Which of 11 films that contain silicon has an ionisation energy of 7.56 eV, within a tolerance of 0.10 eV? To answer this, the ionisation energy of individual candidates is calculated in turn with LAK in VASP. The crystal structures used in these calculations had previously been relaxed with PBEsol.

Values of the band gap, obtained in earlier calculations, are available for all candidates and are given below.

| candidate | crystal structure | film | band gap (eV) |
|---|---|---|---|
| Si2SO3(0001) | – | 7 Å, S at the surface | 3.47 |
| SiO2(0001) | P3_121 | 9.1 Å | 4.23 |
| BeSiP2(11-20) | – | 11 Å, P at the surface | 0.55 |
| SiGe5(100) | Imm2 | 8.0 Å, H-capped | 1.72 |
| ZrSiO4(110) | I4_1/amd | 9.4 Å | 4.82 |
| Si2SeO3(0001) | – | 7 Å, Se at the surface | 2.92 |
| SiGe(110) | zinc blende | 3.9 Å, H-capped | 2.71 |
| ZrSiC2(11-20) | R3m | 9.9 Å | 1.02 |
| Si4PN3O2(110) | – | 9 Å, P at the surface | 2.44 |
| Si2GeN4(010) | P2_1/m | 7.4 Å | 1.50 |
| Si5Ge2C3(100) | C2 | 15.3 Å | 0.61 |

The choice of candidates draws on earlier results for films that contain silicon, which indicate that a larger band gap mostly goes together with a higher ionisation energy.

The search begins with SiO2(0001), for which the calculation gives 8.76 eV. Since the result exceeds the target, the next candidate is chosen with a smaller band gap. This is Si2SeO3(0001), with a band gap of 2.92 eV, and its calculation yields 6.79 eV. Linear estimation from the two latest results indicates a band gap of about 3.43 eV. Of those remaining, Si2SO3(0001) (3.47 eV) is the nearest, and it gives 7.55 eV. The deviation from the target lies within the tolerance. This crystal is accordingly the one sought, found after three runs.